# A density of states near the Fermi level target and a screen of crystals that contain vanadium

Which of these 12 crystals that contain vanadium has a density of states near the Fermi level of 0.322 states/eV per atom, give or take 0.020 states/eV per atom? One candidate at a time, r2SCAN calculations in VASP 6.6.1 answer that.

For each candidate, the mean nearest-neighbour distance is available from earlier calculations:

| candidate | mean nearest-neighbour distance (Å) |
|---|---|
| VSi3C4 (P3m1) | 1.89 |
| VIrRuGe (P4mm) | 2.59 |
| VPbS3 (cubic perovskite) | 2.52 |
| TiVGe2 (R-3m) | 2.52 |
| VRh2Sn (I4/mmm) | 2.73 |
| Ti4VN5 (Immm) | 2.10 |
| Nb3VN5 (Cm) | 2.06 |
| VAu3 (Cu3Au type) | 2.89 |
| VAg8 (I4/mmm) | 2.89 |
| Nb2VCN2 (I4mm) | 2.11 |
| TiVO3 (cubic perovskite) | 2.06 |
| VAu3O4 (I-42m) | 1.96 |

For crystals that contain vanadium, earlier results suggest that a larger mean nearest-neighbour distance usually comes with a higher density of states near the Fermi level, so the choice follows that trend.

Starting with VSi3C4, the result is 0.167 states/eV per atom. With the last result too low, Nb2VCN2 follows (mean nearest-neighbour distance 2.11 Å, which is larger), and it gives 0.449 states/eV per atom. Drawing a straight line through the last two points, the target sits near a mean nearest-neighbour distance of 2.01 Å. The closest remaining candidate is VAu3O4 at 1.96 Å, which gives 0.332 states/eV per atom. This one is within tolerance: VAu3O4 at 0.332 states/eV per atom. That makes three runs in all.